# Matching a target mean nearest-neighbour distance within a set of crystals of four elements

The question here is which of 14 crystals of four elements has a mean nearest-neighbour distance of 2.73 Å, within 0.03 Å, where the mean nearest-neighbour distance is calculated with PET-OMat-S in UPET one candidate at a time. The mean atomic mass is already known for every candidate and is listed below.

```json
[
  {"candidate": "W2SiGeO8", "structure": "Cmm2", "mean atomic mass (u)": 49.7},
  {"candidate": "Ti2NbMoSi8", "structure": "C222", "mean atomic mass (u)": 42.4},
  {"candidate": "Cd5TeSe2S2", "structure": "I-4m2", "mean atomic mass (u)": 91.2},
  {"candidate": "HfSi4GeN8", "structure": "Pm", "mean atomic mass (u)": 34.0},
  {"candidate": "Al2In2AsP3", "structure": "Pmm2", "mean atomic mass (u)": 56.4},
  {"candidate": "NbVIr2O8", "structure": "Pmmm", "mean atomic mass (u)": 54.7},
  {"candidate": "HfV2MoO8", "structure": "P2", "mean atomic mass (u)": 42.0},
  {"candidate": "MnZnCdTe3", "structure": "Imm2", "mean atomic mass (u)": 102.6},
  {"candidate": "Mg2ZnHgSe4", "structure": "Cm", "mean atomic mass (u)": 78.8},
  {"candidate": "AlGaInAs3", "structure": "P6_3mc", "mean atomic mass (u)": 72.7},
  {"candidate": "Na4ScNbN4", "structure": "P2/m", "mean atomic mass (u)": 28.6},
  {"candidate": "TiCuSn2O6", "structure": "R3", "mean atomic mass (u)": 44.5},
  {"candidate": "Zr2HfVO8", "structure": "I-42m", "mean atomic mass (u)": 45.0},
  {"candidate": "In2AgAuPd2", "structure": "P-6m2", "mean atomic mass (u)": 124.6}
]
```

To pick candidates, we rely on what earlier results for crystals of four elements show: those with a higher mean atomic mass mostly also have a larger mean nearest-neighbour distance.

The search begins with HfV2MoO8, at 1.95 Å. Below target. A candidate with a higher mean atomic mass is taken: MnZnCdTe3, mean atomic mass = 102.6 u, giving 2.74 Å. This is the crystal we were looking for, so the search ends here, after two runs.